Searching films that contain tellurium for a target ionisation energy

The question is which of the 11 films that contain tellurium reaches an ionisation energy of 4.91 eV within 0.03 eV. Each candidate gets its own calculation with LDA in CP2K 2026.2. The band gap of each candidate is known from earlier calculations. The table lists it.

```
candidate         crystal structure                     film  band gap (eV)
GaCuTe2(110)                      –   8 Å, Te at the surface           0.87
ZnTe(110)               zinc blende                    8.6 Å           1.99
Sn3Te2Se(010)                  C2/m                   13.1 Å           0.39
Na2Te(111)             antifluorite                    4.1 Å           2.22
SnPbTeSe(11-20)                 R3m                    6.6 Å           0.33
GeSnTeS(11-20)                  R3m                    6.2 Å           0.44
Ga2Cu2Te3Se(110)                  –   8 Å, Se at the surface           0.97
Zn2TeSe(11-20)                 P3m1                    8.3 Å           1.99
Ge3Pb2Te5(11-20)                  –  10 Å, Pb at the surface           0.23
CdSnTe2(11-20)                 R-3m                    4.4 Å           0.73
Ga2Cu2Te3S(110)                   –    8 Å, S at the surface           0.97
```

Earlier results for films that contain tellurium show that a larger band gap mostly goes with a higher ionisation energy. This guides the choice among the candidates. The first candidate is Zn2TeSe(11-20). Its ionisation energy comes out at 5.57 eV. The result is above the target, so a crystal with a smaller band gap comes next. This is CdSnTe2(11-20), with 0.73 eV. Its result is 5.11 eV. The value is too high. So the next pick is SnPbTeSe(11-20), whose band gap is smaller, at 0.33 eV. It gives 4.64 eV. A linear estimate from the last two results gives a band gap of about 0.56 eV. The nearest remaining candidate is GeSnTeS(11-20), with 0.44 eV. Its result is 4.72 eV. The expected range for the band gap is 0.44 eV to 0.73 eV. It follows from the results so far and the rule that guided the search. No untried candidate lies inside it. The closest result was GeSnTeS(11-20)'s, at 4.72 eV. The search ends here.